Among 9 crystals that contain magnesium, a crystal with a Grüneisen parameter of 0.30 within 0.06 is sought. The Grüneisen parameter is obtained for one candidate after another from PBEsol calculations in Quantum ESPRESSO.

The table below lists the shear modulus of each candidate, as known from earlier calculations.

```
candidate,shear modulus (GPa)
Mg4Ag4Sb3As (P-43m),17.43
MgZnTe2 (P-4m2),16.10
Ca2MgC3N6 (C2/m),22.78
MgZnO2 (P-4m2),42.00
MgTe (rock salt),33.49
K2MgZnF6 (Fm-3m),40.85
MgHgTe2 (P-4m2),12.46
MgSe (rock salt),44.36
MgS (P4_2/mnm),7.97
```

The selection relies on a trend seen in earlier results for crystals that contain magnesium: those with a higher shear modulus mostly have a larger Grüneisen parameter. A first calculation, for MgSe, gives 1.68. With the result too high, a candidate with a lower shear modulus is selected, namely MgHgTe2 at 12.46 GPa. It yields 0.32. This is the crystal that was sought, and the search ends.